We sought the biaxial strain in the (001) plane at which the band gap of Cu2B2SeS3 (C2) reaches 1.736 eV within 0.006 eV, using r2SCAN calculations in the unnamed code. Calculations are available only at the following settings: -2, -1, 0, +1 and +2 %.

We began at 0 %, which yields 1.805 eV. This is too high, and since the direction of change is not yet known, a second run was made at -1 %. It gives 1.772 eV.

From a linear estimate based on the last two runs, the target should be reached near -2.1 %. The run at -2 %, the nearest available setting, gives 1.735 eV. With the target of 1.736 eV reproduced within the tolerance, the search is complete.

The complete set of runs is given in the following table, ordered as they were performed.

```json
[
  {"strain (%)": 0, "band gap (eV)": 1.805},
  {"strain (%)": -1, "band gap (eV)": 1.772},
  {"strain (%)": -2, "band gap (eV)": 1.735}
]
```